Which of the crystals of four elements has the wanted effective hole mass

The task is to find, among 12 crystals of four elements, a crystal with an effective hole mass of 0.894 mₑ, to within 0.100 mₑ. Each candidate is calculated separately with r2SCAN in the unnamed plane-wave code. We start from values found in earlier calculations. The following table gives the minimum direct gap for each candidate.

\begin{tabular}{lr}
\hline
candidate & minimum direct gap (eV) \\
\hline
MgZn2CdS4 (P3m1) & 2.193 \\
Ba2SiGeN4 (I-4) & 3.032 \\
AlInCdO4 (R3m) & 1.657 \\
Al2Ga4As3P3 (P3m1) & 1.442 \\
GaCuSiSe4 (I-4) & 1.881 \\
Mg2CdHgTe4 (P3m1) & 0.957 \\
ZnIn2SnO6 (R3) & 1.955 \\
CaTi2PbO6 (P4mm) & 3.243 \\
ScAl2GaN4 (P4/mmm) & 1.226 \\
LuScSi2O7 (C2) & 5.377 \\
YAlGaN3 (P3m1) & 1.918 \\
Cd2Ge2AsP3 (C2) & 0.947 \\
\hline
\end{tabular}

In earlier results for crystals of four elements, crystals with a larger minimum direct gap mostly show a larger effective hole mass. The choice of candidate follows this trend.

We start the search with GaCuSiSe4 and obtain 0.463 mₑ. That is too low, so next we pick a crystal with a larger minimum direct gap: MgZn2CdS4, at 2.193 eV. It gives 0.592 mₑ. A straight line through the last two results puts the target at a minimum direct gap of about 2.923 eV. Of the crystals left, Ba2SiGeN4 comes nearest, with 3.032 eV. It gives 1.030 mₑ. No crystal turned up this time. Taken together, the results and the search rule point to a minimum direct gap between 2.193 eV and 3.032 eV. Yet every candidate still untried lies outside that interval. So the search closes here, and the best result remains that of Ba2SiGeN4, with 1.030 mₑ.